The task is to find, among 13 films that contain gallium, one whose band gap is 3.1 eV to within 0.1 eV. Each candidate is calculated separately with PBEsol in Quantum ESPRESSO. The mean nearest-neighbour distance of the candidates, from earlier calculations, is as follows.

| candidate | crystal structure | film | mean nearest-neighbour distance (Å) |
|---|---|---|---|
| MgScGaO4(11-20) | R3m | 8.2 Å | 1.9340 |
| LiGaO2(11-20) | R-3m | 8.7 Å | 1.9470 |
| Al2Ga3P4N(11-20) | R3m | 5.6 Å | 2.1924 |
| AlGa2As2N(100) | Imm2 | 3.7 Å | 2.1335 |
| GaAu(100) | Pnma | 6.1 Å | 2.5933 |
| GaInO3(100) | C2/m | 6.3 Å | 1.9129 |
| GaAgTe2(110) | I-42d | 4.5 Å | 2.5834 |
| AlGaAsN(11-20) | R3m | 5.3 Å | 2.0219 |
| Al5Ga2N7(110) | – | 11 Å, Ga at the surface | 1.8709 |
| AlGaIn2P4(010) | Cm | 6.0 Å | 2.3824 |
| Al3GaO6(11-20) | R-3 | 7.3 Å | 1.8110 |
| GaBN2(11-20) | R3m | 5.8 Å | 1.5600 |
| Ba3GaN3(0001) | P6_3/m | 8.5 Å | 2.2332 |

Earlier results for films that contain gallium show that those with a larger mean nearest-neighbour distance mostly have a smaller band gap. This guides the choice.

The first candidate is AlGaIn2P4(010), with a band gap of 1.1 eV. To bring the value up, we pick a crystal whose mean nearest-neighbour distance is smaller: Al3GaO6(11-20), at 1.8110 Å. The result is 3.0 eV. Since this result lies within the tolerance, this crystal is the one sought.